Among 12 crystals that contain sulfur, which one reaches a density of 4.0 g/cm³, within 0.2 g/cm³? Calculations with PBE in GPAW 26.7.0 go through them one at a time.

The mean atomic mass of each candidate is already known and is listed below.

\begin{tabular}{lrr}
\hline
candidate & structure & mean atomic mass (u) \\
\hline
BaAg2SnS4 & I222 & 75.00 \\
HgPbS2 & R-3m & 117.98 \\
ScTaGe2S6 & Fm-3m & 56.35 \\
Li3Bi2PS6 & P-3m1 & 55.18 \\
Ag2As2Te2SeS3 & Cm & 79.59 \\
ZnHg2Te2S & P3m1 & 125.64 \\
Fe4Te7S & R3 & 95.72 \\
Hf2Pt2SeS7 & Cm & 87.54 \\
HfWS8 & P422 & 61.88 \\
Zr3TiS8 & Amm2 & 48.17 \\
K3GaS3 & P2\_1/c & 40.46 \\
Na3AgGe2S6 & P1 & 42.87 \\
\hline
\end{tabular}

Earlier results for crystals that contain sulfur show that those with a higher mean atomic mass mostly have a higher density, which helps guide the choice.

We start with Li3Bi2PS6. Its density comes out at 4.6 g/cm³. That is too high, so a crystal with a lower mean atomic mass is next: Zr3TiS8, whose mean atomic mass is 48.17 u. It gives 4.0 g/cm³. This crystal meets the target, so the search is done.